**Picking one of the point defects in crystals that contain vanadium by its defect formation energy**

We search 8 point defects in crystals that contain vanadium for a defect formation energy of 3.876 eV. The tolerance is 0.100 eV. Candidates are calculated one at a time with PBE in GPAW.

The following table lists the maximum shift of a host atom of the candidates. All values come from earlier calculations.

```
candidate  crystal structure                                              defect  max. shift of a host atom (Å)
TiVC2                   R-3m                    C interstitial, cell of 29 atoms                          1.623
VGe3                   Pm-3n                         V vacancy, cell of 31 atoms                          0.013
VGaC2                    R3m  C vacancy (next to 1 Ga and 3 V), cell of 27 atoms                          0.082
TaVC2                 P4/mmm                         V vacancy, cell of 31 atoms                          0.128
VWSi2C4                 P3m1          Si vacancy (site 2 of 2), cell of 31 atoms                          0.471
VMnB4                   Pmmm                        Mn vacancy, cell of 23 atoms                          0.056
V3Al                   Pm-3n                        Al vacancy, cell of 31 atoms                          0.032
TaNbV2O10                 Pm           V vacancy (4-fold site), cell of 27 atoms                          1.035
```

The trend holds within point defects in crystals that contain vanadium. Earlier results link a larger maximum shift of a host atom to a higher defect formation energy in most cases. So the maximum shift of a host atom guides the choice.

Starting with the Al vacancy in V3Al, we obtain 3.023 eV. We are below the target. We pick a crystal with a larger maximum shift of a host atom. That is the V vacancy in TaVC2, with 0.128 Å, and it gives 3.913 eV. This is the crystal we were looking for. Its result matches the target, 3.876 eV.